To find which of 15 crystals that contain tantalum has a transverse speed of sound of 2.614 km/s within 0.080 km/s, we run PET-MAD-S 1.6 calculations in UPET 0.3.1, one candidate at a time. Earlier calculations give the volume per atom of each candidate, as listed below.

```
candidate                 volume per atom (Å³)
Ta4AlTe4Se4 (F-43m)                       25.7
Ti2Ta2NbVSi12 (C2)                        13.9
Ta5NbN6 (P-62m)                           11.4
TaVGe (P3m1)                              16.1
Ta2SeS (P-6m2)                            16.2
Hf2Ta2NbC5 (Imm2)                         11.6
KTaO3 (cubic perovskite)                  12.7
HfTi2TaSi8 (Pm)                           14.7
Ba2YTaO6 (Fm-3m)                          15.1
Ta5VC6 (C2/m)                             10.8
ZrTa3Si4 (Pm)                             15.6
YTaC2 (R-3m)                              13.3
Hf2TaC3 (I4/mmm)                          11.9
TiTaS2 (Imm2)                             15.1
TaNb3C4 (Pm-3m)                           11.3
```

Looking at earlier results for crystals that contain tantalum, a larger volume per atom usually comes with a lower transverse speed of sound. The search makes use of this.

The search opens with Ta4AlTe4Se4, and its transverse speed of sound is 1.471 km/s.

Since the result is below the target, the next candidate should have a smaller volume per atom. We pick TaVGe (16.1 Å³), which gives 2.144 km/s.

That is too low, so we turn to a crystal with a smaller volume per atom: Ti2Ta2NbVSi12, whose volume per atom is 13.9 Å³. It gives 4.658 km/s.

A straight line through the last two results puts the target at a volume per atom of about 15.7 Å³. Of the remaining candidates, ZrTa3Si4 (15.6 Å³) comes closest, and it gives 3.307 km/s.

No untried candidate has a volume per atom between 15.6 Å³ and 16.1 Å³, which is where the results so far and the search rule place the wanted crystal. The search therefore ends here without a hit, with TaVGe closest at 2.144 km/s.